# Ti4CN3 (Pm-3m): maximum zone-centre phonon frequency without LO shift as controlled by pressure

Using r2SCAN in the unnamed plane-wave code, the pressure was adjusted from run to run to bring the maximum zone-centre phonon frequency without LO shift of Ti4CN3 (Pm-3m) to 633.1 cm⁻¹, within 1.0 cm⁻¹. The available settings are limited to 0, 2.5, 5, 7.5 and 10 GPa.

The first run, at 0 GPa, gives 618.1 cm⁻¹.
An undershoot at the very first run, which used the outermost setting, leaves a single direction open. Moving one step in that direction, to 5 GPa, gives 632.9 cm⁻¹.
The result falls within the tolerance, which completes the search.